Which of 13 films with (11-20) faces that contain selenium has an electron affinity of 3.63 eV, to within 0.05 eV? Candidates are calculated one after another with HSE06@PBE in GPAW. The calculations start from structures that had already been relaxed at the PBEsol level.

The band gap of each candidate is known from earlier calculations and is listed below.

| candidate | crystal structure | film | band gap (eV) |
|---|---|---|---|
| MgSe(11-20) | wurtzite | 8.4 Å | 3.79 |
| Sn2TeSe(11-20) | R-3m | 8.7 Å | 0.90 |
| Cd2TeSe(11-20) | P3m1 | 11.1 Å | 1.97 |
| MgZn3Se2S2(11-20) | P3m1 | 3.9 Å | 4.06 |
| GeSn2Te2Se(11-20) | P3m1 | 6.4 Å | 0.63 |
| La2SeO2(11-20) | P-3m1 | 4.0 Å | 3.53 |
| Mg2SeS(11-20) | R-3m | 9.4 Å | 2.05 |
| Sn2SeS(11-20) | R-3m | 8.3 Å | 1.21 |
| Sn2PbTe2Se(11-20) | P3m1 | 6.6 Å | 0.65 |
| NaSbTeSe(11-20) | R3m | 4.2 Å | 2.25 |
| GeSe(11-20) | R3m | 9.8 Å | 0.86 |
| SnPbSe2(11-20) | R-3m | 8.5 Å | 1.24 |
| SnPbTeSe(11-20) | R3m | 8.7 Å | 1.17 |

Among films with (11-20) faces that contain selenium, earlier results indicate that a larger band gap mostly goes with a smaller electron affinity. The choice of candidates follows this trend. The search begins with MgZn3Se2S2(11-20), for which the calculated electron affinity is 2.96 eV. Too low. The search turns to NaSbTeSe(11-20), whose band gap of 2.25 eV is smaller, and finds 2.65 eV. The result for NaSbTeSe(11-20) runs against the expected trend, moving away from the target. The band gap therefore offers only partial guidance, and the search continues. With the value too low, GeSn2Te2Se(11-20) is chosen next for its smaller band gap of 0.63 eV. The calculation returns 4.01 eV. The straight line defined by the last two results meets the target at a band gap of approximately 1.08 eV. The next calculation is therefore for SnPbTeSe(11-20), whose band gap of 1.17 eV is the closest available, and it gives 3.63 eV. The deviation from the target is within the tolerance, which identifies this crystal as the one sought.